This entry tracks the search for the biaxial strain in its plane that brings the minimum direct gap of La2GeBr2 (single layer) to 0.397 eV, within 0.009 eV, using LDA calculations in Quantum ESPRESSO. Runs exist for 0, +0.8, +1.6 and +2.4 % and for no other settings.

The first run, at 0 %, gives 0.338 eV. At the end of the range, the first run gave a value that is too low. That leaves settings on one side only. Next is +0.8 %, which gives 0.399 eV. It is within the tolerance, so the search is done after two runs. For exactly 0.397 eV, interpolation between the runs suggests about +0.774 %.